### Finding the strain along [001] under uniaxial stress at which Fe2Ni8PdPt (Pm) reaches a target mean nearest-neighbour distance

At which strain along [001] under uniaxial stress does the mean nearest-neighbour distance of Fe2Ni8PdPt (Pm) reach 2.458 Å, within 0.003 Å? We answer this with PBE calculations in VASP. The available settings are -4.5, -3, -1.5 and 0 %. Runs at any other setting are not possible.

We begin with 0 % and obtain 2.476 Å. From physics we know that stretching a crystal usually moves its atoms apart. The current value is too high, so we move to -1.5 %. The result is 2.457 Å. The value matches 2.458 Å within the tolerance, and no further run is needed. By interpolation, the setting for exactly 2.458 Å is about -1.42 %.